**Finding the biaxial strain in the (111) plane that gives Na3ClO (Pm-3m) its target volume per atom**

The question for Na3ClO (Pm-3m) is at which biaxial strain in the (111) plane its volume per atom reaches 17.6 Å³, within 0.1 Å³. We answer it with PBEsol+D3(BJ) calculations in GPAW. Keep in mind that the calculations can only be done at -2, -1, 0, +1 and +2 %.

First up is 0 %, giving 17.1 Å³. So far the result is too low. We know that stretching a crystal usually gives it more volume, so that points to +1 % as the next setting. It gives 17.4 Å³. The straight line through the two most recent runs hits the target around +1.7 %. At +2 %, the nearest available setting, we get 17.6 Å³. Good enough: it is inside the tolerance band around 17.6 Å³, so no further runs are needed.

All of the runs mentioned so far are summarised below, in the sequence in which they were made.

| strain (%) | volume per atom (Å³) |
|---|---|
| 0 | 17.1 |
| 1 | 17.4 |
| 2 | 17.6 |